This search looks for the pressure at which the volume per atom of BeO (wurtzite) comes to 6.88 Å³, within 0.01 Å³, using r2SCAN in the unnamed code. The available runs cover -2, -1, 0, 0.3, 0.7, 1.5, 3, 7.5 and 10 GPa and no other settings.

At 1.5 GPa, the first calculation yields 6.80 Å³. The value so far is too low. Since pressure lowers the volume per atom, the search moves to 0.3 GPa, which gives 6.84 Å³. A straight line through the last two runs reaches the target at about −0.90 GPa. The nearest available setting is −1 GPa, which gives 6.88 Å³. The result matches the target of 6.88 Å³ within the tolerance, and the search stops after three runs.